Looking for the biaxial strain in the (001) plane that puts the strain normal to the plane of ScRu (CsCl type) at 0.60 % to within 0.10 %, using PBE calculations in Quantum ESPRESSO. The available settings are limited to -1.5, -0.75, +0.75 and +1.5 %, and the answer must be sought among these.

Run 1 at +1.5 % gives −1.06 %. The value so far is too low. Since a crystal that is stretched in a plane usually gets thinner across it, the next run uses −0.75 %, which gives 0.58 %. That is within the tolerance, so the search stops here after two runs.